## Finding a crystal with a target band gap among crystals that contain indium

Candidate by candidate, PBEsol calculations in Quantum ESPRESSO test 15 crystals that contain indium for a band gap within 0.07 eV of 0.72 eV.

Earlier calculations already give the formation energy of each candidate, listed below.

```
candidate      structure  formation energy (eV/atom)
AlGa3InAs5          Imm2                     −0.2987
Al5Ga2InAs2N6       Imm2                     −0.6312
In5SbAs4             R3m                     −0.1572
In2CuAgTe2Se2         C2                     −0.2803
Ga5In2N7           I-4m2                     −0.4061
GaInAsP           Pmc2_1                     −0.2640
ScInN2              Pmmn                     −0.9498
Sc2Ga3In3O12          R3                     −2.2181
AlIn3Sb2N2          Pmm2                      0.0485
Ga5InSb3P3            Cm                     −0.1706
YAl2InN4             I-4                     −1.0842
Al5InAs5P             Cm                     −0.4051
ScAl3In4N8            Pm                     −0.7127
InCuPt2           P4/mmm                     −0.3738
Al3InNi2            Fmm2                     −0.3352
```

For crystals that contain indium, earlier results link the two properties in opposite directions: where the formation energy is higher, the band gap is mostly smaller. That pattern steers the search.

The search starts with GaInAsP. Its band gap is 0.49 eV.

The result falls short. The next candidate, Ga5In2N7, has a lower formation energy of −0.4061 eV/atom and yields 0.72 eV.

This crystal fits the target, and the search finishes after two runs.